From a set of 9 crystals of three elements, a crystal with an effective electron mass of 0.440 mₑ is sought, with a tolerance of 0.060 mₑ. The effective electron mass is computed for one candidate at a time using optB88-vdW in SIESTA 5.4.2. Prior to these calculations, all structures were relaxed with PBE.

Values of the minimum direct gap from earlier calculations are available for each candidate and are shown in the table below.

| candidate | structure | minimum direct gap (eV) |
|---|---|---|
| ZnCd4Te5 | Imm2 | 0.574 |
| LiScS2 | R3m | 2.575 |
| Ga4InN5 | R3m | 0.628 |
| PbZrO3 | cubic perovskite | 2.461 |
| Al3InO6 | R3 | 3.615 |
| LiGaS2 | I-42d | 2.822 |
| SiGeO4 | C2 | 4.131 |
| ZrSi2O6 | C222 | 5.191 |
| LiInS2 | R3m | 0.614 |

For crystals of three elements, previous results indicate that the effective electron mass is mostly larger where the minimum direct gap is larger. The next candidate is chosen on this basis.

The first candidate is LiScS2, whose effective electron mass comes out as 1.822 mₑ. Since the result exceeds the target, the next candidate should have a smaller minimum direct gap. ZnCd4Te5, at 0.574 eV, is selected and yields 0.050 mₑ. From the last two results, a linear estimate indicates a minimum direct gap of approximately 1.014 eV. The next candidate is therefore Ga4InN5 (0.628 eV), with the result 0.102 mₑ. As the result is too low, a candidate with a larger minimum direct gap is taken next. For PbZrO3 (2.461 eV), the calculation gives 0.282 mₑ. No candidate remains to be evaluated within the expected interval. The results obtained and the selection rule place the minimum direct gap of the wanted crystal between 2.461 eV and 2.575 eV, and no untried candidate lies there. The nearest value found was 0.282 mₑ, for PbZrO3.